Among 8 crystals of space group P2, we look for one with a band gap of 3.386 eV, within 0.200 eV. Each candidate is calculated in turn, using r2SCAN in the unnamed code.

As a guide, the following table lists the mean atomic mass of each candidate, which is known beforehand.

| candidate | mean atomic mass (u) |
|---|---|
| Zn2TeSe | 84 |
| SiSn2PbO8 | 50 |
| Hf3SnS8 | 76 |
| SiGeO4 | 27 |
| SnSiO4 | 35 |
| Hf3SnO8 | 65 |
| Cu5Au5Sn2 | 128 |
| NaInW2O8 | 53 |

Among crystals of space group P2, a higher mean atomic mass has mostly gone together with a smaller band gap in earlier results, and we use this to choose.

We calculate SiGeO4 first and obtain 5.109 eV. That is too high, so next we take a crystal with a higher mean atomic mass: NaInW2O8, whose mean atomic mass is 53 u. It gives 3.503 eV. The search is therefore over: this crystal meets the requirement.